We now use VASP and PBEsol to find out at what pressure the volume per atom of Sr2ZrPbO6 (Fm-3m) comes to 13.988 Å³, allowing a tolerance of 0.040 Å³. You cannot pick any setting you like, though. A run can be carried out at 0, 2.5, 5 and 7.5 GPa only.

At 0 GPa, the first run comes out at 14.560 Å³.

At the moment the value is too high. It helps to recall that pressure lowers the volume per atom. Following this, we choose 2.5 GPa, and the result is 14.322 Å³.

Using a linear estimate based on the last two runs, the target should lie at about 6.0 GPa. We try 5 GPa, the nearest available setting, which gives 14.104 Å³.

Fitting a straight line to the last two runs puts the target at about 6.3 GPa. Running at the nearest available setting, 7.5 GPa, we obtain 13.904 Å³.

Neither 5 GPa nor 7.5 GPa gives a result within the tolerance, even though the target of 13.988 Å³ lies between them and they are adjacent settings. The closest result is 13.904 Å³, from 7.5 GPa. If we join the two results with a straight line, the target is reached at about 6.5 GPa.